At which number of layers does the ionisation energy of GaSe (P6_3/mmc) come to 5.225 eV, within 0.030 eV? Calculations with PBEsol+D3(BJ)+SOC, run in GPAW, are used to settle this. The structures used here were relaxed beforehand with PBE+D3(BJ), a separate method from the one used for the properties. No runs can be made between the listed settings, which are 1, 2, 3 and 4 layers.

At 1 layer, the starting point, the result is 5.843 eV. With the starting setting at the edge of what is available and its result above the target, the search can only proceed in one direction. It moves to 2 layers, where the calculation returns 5.476 eV. The value approached the target but did not reach it, so the next run is made further along, at 4 layers, giving 5.222 eV. This result lies within the tolerance around the target of 5.225 eV, so the search stops here after three runs.